The task: find the biaxial strain in the (001) plane at which MnGe3Se2S2 (Imm2) has a strain normal to the plane of 0.81 %, to within 0.20 %. We compute with MACE-MPA-0 in MACE. Only -3, -1.5, +1.5 and +3 % are available as settings for the runs.

We start at -3 % and obtain 2.34 %. The current result is too high. We use the fact that a crystal that is stretched in a plane usually gets thinner across it and choose -1.5 % as the next setting. This run gives 0.76 %. This matches the target 0.81 % within the tolerance, so no further run is needed. The search uses two runs.